We search 9 crystals of three elements for one with a band gap of 2.7 eV within 0.2 eV, calculating the band gap with HSEsol in VASP for one candidate at a time. We use crystal structures that were previously relaxed with r2SCAN.

For every candidate, the mean atomic mass is already known and appears in the following table.

| candidate | structure | mean atomic mass (u) |
|---|---|---|
| Zr2TiO6 | I4/mmm | 36.3 |
| HfZnO3 | R-3 | 58.4 |
| MgZn2S3 | Imm2 | 41.9 |
| AlGaBi2 | I-42d | 128.7 |
| MgCd2S3 | Cmc2_1 | 57.6 |
| Cu6Sb3As | R-3m | 82.1 |
| RbMgF3 | cubic perovskite | 33.4 |
| SnSiO4 | Cmmm | 35.1 |
| Al5BN6 | P3m1 | 19.1 |

We rely on earlier results for crystals of three elements, in which a higher mean atomic mass mostly accompanies a smaller band gap, to select among the candidates. The first candidate, AlGaBi2, gives 0.0 eV. Since the result is too low, the next candidate has a lower mean atomic mass. For Cu6Sb3As (82.1 u), we obtain 0.0 eV. To bring the value up, we select MgCd2S3, whose mean atomic mass of 57.6 u is lower, and obtain 2.7 eV. The result identifies this crystal as the one sought.